**Search for the strain along [1-100] under uniaxial stress that yields a target volume per atom in YGaFe3Bi (P-6m2)**

For YGaFe3Bi (P-6m2), the strain along [1-100] under uniaxial stress yielding a volume per atom of 17.898 Å³ to within 0.020 Å³ is sought. SevenNet-0 calculations with SevenNet 0.13.0 are used for this purpose. Runs could be performed at -1.5, 0, +1.5 and +3 % only.

A value of 17.784 Å³ results from the initial calculation at 0 %.

The current value was too low. Given that stretching a crystal usually gives it more volume, a run at +3 % was carried out, and 18.011 Å³ was found.

A linear estimate from the last two runs places the target near +1.5 %, so the closest available setting, +1.5 %, is used next and yields 17.898 Å³.

The target of 17.898 Å³ is thus met within the tolerance, and no further runs were required.

All runs described above are listed in the table below in the order in which they were performed.

```
strain (%)  volume per atom (Å³)
0                         17.784
3                         18.011
1.5                       17.898
```